### Searching crystals of three elements for a target band gap

The target is a band gap of 1.2 eV, with a tolerance of 0.1 eV. There are 10 crystals of three elements to choose from. Each band gap comes from a PBEsol calculation in SIESTA 5.4.2.

The table below lists the formation energy of each candidate. These values come from earlier calculations.

```
candidate	formation energy (eV/atom)
CoNi2Si6 (I4/mmm)	-0.494
Mg2SeS (C2/c)	-1.429
Ba2Hf7O16 (R-3)	-3.614
AuPd3Pt (Pmmn)	-0.026
Al3Si6N11 (P4bm)	-1.016
Hg4Se3S (P3m1)	-0.270
Ca2CdH6 (I4/mmm)	-0.388
NaCrO2 (C2/m)	-2.054
CoPt2Rh (C2/m)	0.014
Cd4Se3S (P3m1)	-0.571
```

The choice of candidate relies on earlier results for crystals of three elements. In those results, the band gap is mostly smaller where the formation energy is higher. First, Hg4Se3S is calculated. It gives 0.0 eV. This is too low. So a crystal with a lower formation energy is next: Mg2SeS, with −1.429 eV/atom. It gives 2.1 eV. The linear estimate for the formation energy is about −0.932 eV/atom. Of the remaining crystals, Al3Si6N11 is closest, at −1.016 eV/atom. The value is 1.1 eV. Al3Si6N11 meets the target with 1.1 eV.